Finding which of the 10 crystals that contain selenium has a minimum direct gap of 0.333 eV, within 0.040 eV, meant calculating the candidates one after the other, which I did with rev-vdW-DF2 in VASP.

Each candidate's mean nearest-neighbour distance was already available from earlier calculations, and the table below lists them.

| candidate | structure | mean nearest-neighbour distance (Å) |
|---|---|---|
| HfSn2Se4S2 | P3m1 | 2.67 |
| CdPSe3 | R-3 | 2.34 |
| W2Mo2Te6SeS | Pm | 2.61 |
| Pb3SeO6 | Cmcm | 1.99 |
| SnSe | Cmcm | 2.74 |
| MnPSe3 | R-3 | 2.33 |
| CdMoSeO6 | P-42_1m | 1.82 |
| Ga2SeS | Imm2 | 2.39 |
| W4Te5Se3 | Pm | 2.63 |
| ZrSeS | P-3m1 | 2.61 |

In earlier results for crystals that contain selenium, the ones with a larger mean nearest-neighbour distance mostly have a smaller minimum direct gap, so I picked candidates with that in mind.

The search began with W4Te5Se3, at 0.896 eV. Since the result was above the target, I moved to SnSe, with a larger mean nearest-neighbour distance of 2.74 Å, and got 0.312 eV. That matches 0.333 eV, so this crystal is the one the search was after.